Crystals that contain hafnium screened for a target Young's modulus

The task is to find, among 11 crystals that contain hafnium, one whose Young's modulus equals 75 GPa within 9 GPa. Calculations with MACE-MPA-0 in MACE are done one candidate at a time.

Each candidate's volume per atom is available from earlier calculations. These values appear in the table that follows.

| candidate | volume per atom (Å³) |
|---|---|
| HfTiSi2O8 (I-4m2) | 10.5 |
| HfTi2Pb3O9 (P-3m1) | 13.3 |
| Hf2SiN4 (Imma) | 11.6 |
| HfVMn2 (Heusler) | 13.7 |
| ZrHfSiGe (Pmmm) | 18.7 |
| HfSiGeSnO8 (Cmmm) | 10.7 |
| ZrHfNb2O8 (C2/m) | 12.7 |
| HfP2S6 (Fdd2) | 28.5 |
| MgHf2CdFe4Re4 (P1) | 15.6 |
| ZrHf3N4 (C2/m) | 11.8 |
| HfWSe8 (P422) | 23.7 |

Earlier results for crystals that contain hafnium show a pattern. Those with a larger volume per atom mostly have a lower Young's modulus. This guides the choice of candidates. The search starts with HfTiSi2O8, which gives 255 GPa. This is too high. The next candidate should have a larger volume per atom. We take HfWSe8, with a volume per atom of 23.7 Å³. It gives 73 GPa. The search is complete after two runs. This is the crystal sought.